Locating the pressure at which TaNbO5 (Pm) attains a given lattice parameter a

The aim here is to find the pressure for which TaNbO5 (Pm) has a lattice parameter a of 3.807 Å, within 0.002 Å, using r2SCAN calculations in VASP 6.6.1. Runs are limited to 0, 1.5, 3, 4.5 and 6 GPa, and no intermediate settings are available.

A first calculation is made at 0 GPa and gives 3.842 Å. So far the value is too high. It is known that pressure usually shortens the lattice parameters. The search therefore moves to 1.5 GPa, which gives 3.832 Å. Since the last step moved toward the target but fell short, the next setting is 3 GPa, further along. The result is 3.824 Å. The last two results define a straight line that meets the target at about 6.2 GPa. At 6 GPa, the nearest setting available, the value is 3.807 Å. The target value is thus reached within the tolerance, and the search ends at this point.